Here we search for the biaxial strain in the (10-10) plane that gives Ru (hcp) a maximum zone-centre phonon frequency without LO shift of 309.0 cm⁻¹, with a tolerance of 6.0 cm⁻¹, by running PET-OMAD-S calculations in UPET 0.3.1. Runs are available at -3, -1.5, 0, +1.5 and +3 % and at no other settings.

A first calculation at +3 % yields 196.1 cm⁻¹. The value from the first run, made at the end of the range, is too low. The remaining settings all lie on one side, so +1.5 % comes next. It yields 230.5 cm⁻¹.

A linear estimate from the last two runs points to about −1.9 %. The nearest setting available is −1.5 %, and there the result is 279.6 cm⁻¹. The straight line through our last two points crosses the target near −3.3 %. Running at −3 %, the closest setting, gives 310.1 cm⁻¹. We are now close enough to the target of 309.0 cm⁻¹, and the search is complete after four runs.